Dependence of the lattice parameter a of MgZnGeO4 (C2/m) on share of O replaced by N

For MgZnGeO4 (C2/m), the share of O replaced by N is sought at which the lattice parameter a equals 10.53 Å, with a tolerance of 0.01 Å. The values are obtained from calculations with PBE in VASP. For this purpose, computations are limited to the values 0, 4.17, 6.25 and 12.5 %.

At 12.5 %, the first run produces a value of 10.37 Å. Because the initial run employed an extreme setting and its result fell short of the target, the search can continue in one direction only. The setting 6.25 % is taken next and yields 10.39 Å. Since the previous change was in the right direction but too small, the setting is advanced to 4.17 %, where the result is 10.44 Å. The last two runs, joined by a straight line, indicate the target at roughly 0.4 %. The closest setting that can be used is 0 %, where the result is 10.53 Å. The value falls within the accepted tolerance, which brings the search to an end after four runs.